The question considered here is which biaxial strain in the (0001) plane gives LiAg5F6 (P-3m1) a volume per atom of 12.65 Å³, to within 0.02 Å³. It is answered with PET-MAD-S 1.6 calculations carried out in UPET. The set of settings at which calculations were possible is limited to -3, -2, -1 and 0 %.

The search begins at 0 %, where the value obtained is 13.14 Å³. At this stage the result is too high. It is known that stretching a crystal usually gives it more volume, and the search therefore moves to -1 %. This setting gives 12.98 Å³. Drawing a straight line through the two most recent results suggests about -3.1 %. The run is therefore made at -3 %, the nearest available setting, and yields 12.65 Å³. This value meets the target of 12.65 Å³ within the tolerance, so no further runs are required.